For WMoSe2S2 (P3m1), the biaxial strain in the (0001) plane is varied until the volume per atom equals 19.08 Å³ within 0.03 Å³. Each run uses CHGNet 0.3.0+D3(BJ) in the chgnet package. For this search, runs are limited to 0, +1, +2 and +3 %.

Starting point: 0 %, with a result of 18.64 Å³. So far the result is too low. It is known that stretching a crystal usually gives it more volume. The next setting is therefore +1 %, and it yields 18.85 Å³. A straight line through the last two runs reaches the target at about +2.1 %. The nearest available setting is +2 %, which gives 19.07 Å³. The result matches 19.08 Å³ within the tolerance. The search ends here.